# Searching crystals of three elements for the desired band gap

Among 11 crystals of three elements, the one with a band gap of 3.020 eV, within 0.100 eV, was sought by calculating one candidate after another with B3LYP in VASP. Each structure entered these calculations after a prior relaxation with PBEsol. Each candidate's mean atomic mass, available before the search, appears in the table below.

| candidate | structure | mean atomic mass (u) |
|---|---|---|
| ZnSiN2 | P3m1 | 30.4 |
| Sc5In3N8 | Cmm2 | 42.6 |
| TaVS5 | P2_1/m | 56.0 |
| SrTiO3 | P4/mbm | 36.7 |
| RbBiSe2 | R-3m | 113.1 |
| SiGeO4 | Cmmm | 27.5 |
| Pb2TeS | R-3m | 143.5 |
| GaAl3N4 | P-4m2 | 25.8 |
| Zn3Te2Se | I-4m2 | 88.4 |
| ZrTi3O8 | Cmmm | 30.2 |
| AlIn2As3 | P3m1 | 80.2 |

For crystals of three elements, previous results indicate that the band gap is mostly smaller when the mean atomic mass is higher, and the search made use of this.

The search begins with Zn3Te2Se, which gives a band gap of 2.380 eV. The value is too low, which points to a crystal with a lower mean atomic mass, and AlIn2As3, whose mean atomic mass is 80.2 u, yields 1.448 eV. With AlIn2As3, the value moves away from the target rather than toward it, so the mean atomic mass cannot be the whole story. The search therefore continues. To raise the value, the search moves to a lower mean atomic mass and takes SrTiO3 (36.7 u), which gives 3.627 eV. The two most recent results, joined by a straight line, point to a mean atomic mass near 48.8 u, and Sc5In3N8, with 42.6 u the closest of those left, gives 2.994 eV. The value is close enough to 3.020 eV to identify this crystal as the one sought, after four runs.